Using MACE with MACE-MPA-0, several runs were made to find the biaxial strain in the (001) plane at which FeSiGe (Fmmm) has a volume per atom of 13.043 Å³, allowing a difference of 0.050 Å³. It should be kept in mind that runs are possible only at -1.5, 0, +1.5 and +3 %.

Starting at +1.5 %, the calculated value is 13.731 Å³.

At this stage the value is too high. Since stretching a crystal usually gives it more volume, the search moved to -1.5 %, and the calculation there gave 13.065 Å³. The result is within the tolerance, so the search is complete after two runs.